## Selection of a crystal by mean nearest-neighbour distance from crystals of the Cu3Au type that contain iridium

Which of 8 crystals of the Cu3Au type that contain iridium comes to a mean nearest-neighbour distance of 2.76 Å, within 0.01 Å, was determined through successive MACE-MPA-0 calculations in MACE, one candidate per run.

For all candidates, the mean atomic mass is known beforehand, as shown below.

| candidate | mean atomic mass (u) |
|---|---|
| TaIr3 | 189.4 |
| InIr3 | 172.9 |
| GaIr3 | 161.6 |
| AlIr3 | 150.9 |
| VIr3 | 156.9 |
| CrIr3 | 157.2 |
| HfIr3 | 188.8 |
| AgIr3 | 171.1 |

For crystals of the Cu3Au type that contain iridium, earlier calculations indicate that the mean nearest-neighbour distance is mostly larger where the mean atomic mass is higher. The search made use of this. The first candidate is InIr3, whose mean nearest-neighbour distance comes out as 2.82 Å. Too high a value calls for a lower mean atomic mass, so AlIr3, with 150.9 u, follows and gives 2.73 Å. According to a linear estimate, the target corresponds to a mean atomic mass of about 158.2 u. The candidate closest to this among those left is CrIr3 (157.2 u), with a result of 2.71 Å. With CrIr3, the result moved away from the target despite the rule of thumb, a sign that the mean atomic mass does not account for everything. Since the value falls short of the target, the next candidate is AgIr3, whose mean atomic mass is higher at 171.1 u. Its result is 2.76 Å. Its result meets the target of 2.76 Å within the tolerance, which identifies it as the crystal sought.